At which biaxial strain in the (010) plane does the minimum direct gap of Hf2SiSnO8 (P-1) reach 2.87 eV, within 0.01 eV? We answer this with PBEsol calculations in VASP. The settings you can choose from are -1, -0.5, 0, +0.5 and +1 %, and nothing in between can be run.

At 0 %, the first calculation gives 2.95 eV.

The result is too high, but a single run cannot tell us which way to move. A second run at -1 % gives 3.02 eV.

Drawing a straight line through the last two results, we expect the target at about +1.14 %. We run at the closest available setting, +1 %, and get 2.87 eV.

This is within the tolerance, so the search ends here.

Here are all of these runs together, in the order we carried them out.

```
strain (%),minimum direct gap (eV)
0,2.95
-1,3.02
1,2.87
```